The question is which share of Cu replaced by Ag gives Cu2O (Pn-3m) a mean nearest-neighbour distance of 1.9387 Å, within 0.0100 Å. Runs at several settings with PET-OMAD-S in UPET answer it. For reference, the available settings are 0, 25, 50, 75 and 100 %, and no others.

The first run, at 25 %, gives 1.8904 Å.

That lies too low. To see how the value responds, a second run follows at 50 %, giving 1.9035 Å.

Since the change was in the right direction but too small, we continue to 100 %, which yields 2.0397 Å.

Between 50 % and 100 % the value passes the target, so 75 % is tried next and gives 1.9336 Å.

That is close enough to the target of 1.9387 Å, and the search stops here.